Crystals of space group R3m screened by density

This search looks among 15 crystals of space group R3m for a density of 6.03 g/cm³ within 0.30 g/cm³. Candidates are taken one by one, and each is calculated with PBE+D3(BJ) in VASP 6.6.1. For all candidates, the mean atomic mass is known in advance:

| candidate | mean atomic mass (u) |
|---|---|
| InCuNCl | 56.96 |
| LiLaPCl | 53.07 |
| MgSnP2 | 51.24 |
| CdI2 | 122.07 |
| PdPtAsI | 125.83 |
| VSiBC | 25.46 |
| In2PBr | 85.13 |
| Sb3AsTe3Se3 | 105.99 |
| AlInAs2 | 72.91 |
| MgSnN2 | 42.76 |
| Bi3SbSe6 | 122.25 |
| RbNaBr2O8 | 33.02 |
| TaTe2 | 145.38 |
| ScAsTe2Se | 90.81 |
| AlBPN | 20.69 |

We can use a trend from earlier results for crystals of space group R3m: those with a higher mean atomic mass mostly show a higher density.

1. The search begins with RbNaBr2O8, for which the density is 2.61 g/cm³.
2. The result lies below the target, so we pick ScAsTe2Se, whose mean atomic mass of 90.81 u is higher. Its result is 5.90 g/cm³.

This crystal therefore meets the target of 6.03 g/cm³, and the search is complete.